## The mean nearest-neighbour distance of ZrTiO4 (R-3m) as a function of pressure

The question here is which pressure gives ZrTiO4 (R-3m) a mean nearest-neighbour distance of 2.0714 Å, within 0.0008 Å, and we settled it with PET-OMAD-S calculations in UPET. Calculations are available only at 0, 1.5, 3 and 6 GPa, so the answer is limited to these settings.

The search began at 0 GPa, where the value is 2.0874 Å. It is known that pressure usually brings the atoms closer together. As the value so far is too high, the search turned to 3 GPa, where the result was 2.0791 Å. From a straight line through the two latest points, the target should lie at about 5.8 GPa. The closest setting, 6 GPa, gives 2.0711 Å. This lies within the tolerance around the target of 2.0714 Å, so the search ends after three runs.